Calculations with PET-OMAD-S in UPET, made one candidate at a time, are used to find which of 13 crystals of space group I-4m2 reaches a Debye temperature of 489.7 K, within 9.0 K.

The table that follows sets out the mean nearest-neighbour distance for each candidate, taken from earlier calculations.

| candidate | mean nearest-neighbour distance (Å) |
|---|---|
| Cd5Se4S | 2.60 |
| Y2VAsO8 | 1.81 |
| AlIn2AsP2 | 2.48 |
| Ga3BiP2 | 2.44 |
| HfMoN | 2.11 |
| Mg5Se4S | 2.54 |
| AlIn4As5 | 2.59 |
| Ga3SbP2 | 2.42 |
| LiIn2BiS2 | 2.53 |
| Ga3AsP2 | 2.38 |
| Si2Ge3Sn | 2.45 |
| Zn4BeS5 | 2.26 |
| In2BSb3 | 2.59 |

The choice is guided by what earlier results show for crystals of space group I-4m2: those with a larger mean nearest-neighbour distance mostly have a lower Debye temperature. We start with Si2Ge3Sn, which gives 302.0 K. The result falls short, pointing to a crystal with a smaller mean nearest-neighbour distance. We take HfMoN, at 2.11 Å, and obtain 399.8 K. Too low, so we turn to a smaller mean nearest-neighbour distance, choosing Y2VAsO8 (1.81 Å), which gives 484.6 K. That settles it: this is the crystal that meets the target of 489.7 K.